Calculations with PET-OMat-S+D3(BJ) in UPET determine the biaxial strain in the (001) plane at which the mean nearest-neighbour distance of CeO2 (fluorite) comes to 2.3636 Å, within 0.0010 Å. Runs are available only at -1, -0.5, 0, +0.5 and +1 %.

A first calculation at 0 % yields 2.3520 Å. So far the value was too low. The next setting, +1 %, lies on the side indicated by the fact that stretching a crystal usually moves its atoms apart. Its result was 2.3632 Å. This meets the target of 2.3636 Å within the tolerance, and the search stops after two runs.